I wanted to find the thickness of a film with (111) faces at which the density of states near the Fermi level of W (bcc) reaches 0.9 states/eV per atom, within 0.1 states/eV per atom, using PBE calculations in SIESTA 5.4.2. The geometries come from a prior relaxation with PBEsol. My runs are restricted to a fixed set of settings, namely 3.6, 7.3, 10.9 and 14.6 Å.

I began with a run at 10.9 Å, which gave 0.5 states/eV per atom. With the value too low and only one run done, I chose 7.3 Å as a probe. It gave 0.9 states/eV per atom. The result lies within the tolerance of the target, so no further runs are needed.